# Target density among crystals of space group P6/mmm

Search over 12 crystals of space group P6/mmm for a density of 4.0 g/cm³ within 0.2 g/cm³. Method: PBE in VASP 6.6.1, one candidate per run.

The table gives the known mean atomic mass for every candidate.

| candidate | mean atomic mass (u) |
|---|---|
| Ti4B | 40 |
| GeSnSe3 | 86 |
| LiF | 13 |
| Al3Ru | 46 |
| Hf5S3 | 124 |
| LiTaBr4 | 85 |
| Sc2GaSbAs2 | 72 |
| AgAs2 | 86 |
| Sr2V | 75 |
| Al6W | 49 |
| B5C2 | 11 |
| MoC2 | 40 |

Among crystals of space group P6/mmm, a higher mean atomic mass has mostly gone with a higher density in earlier results, and the choice follows this. The first candidate is LiF, with a density of 2.4 g/cm³. The result is too low. Ti4B, with the higher mean atomic mass of 40 u, follows and gives 4.0 g/cm³. This crystal is therefore the answer, found after two runs.